Setting the lattice parameter c of GaIn3P4 (Pmmm) by varying the pressure

The lattice parameter c of GaIn3P4 (Pmmm) depends on the pressure. Runs with PET-OMAD-S in UPET 0.3.1 are used to find where it comes to 10.80 Å, within 0.02 Å. Runs can only be done at 0, 1.5, 3 and 4.5 GPa. Nothing in between is available.

At 0 GPa, the first calculation yields 11.26 Å.

The value so far is too high. Since pressure usually shortens the lattice parameters, the next run moves to 1.5 GPa, which gives 11.08 Å.

The linear estimate from the last two runs puts the target near 3.8 GPa. We run at 4.5 GPa, the closest setting, and obtain 10.80 Å.

This lies within the tolerance, and the search ends.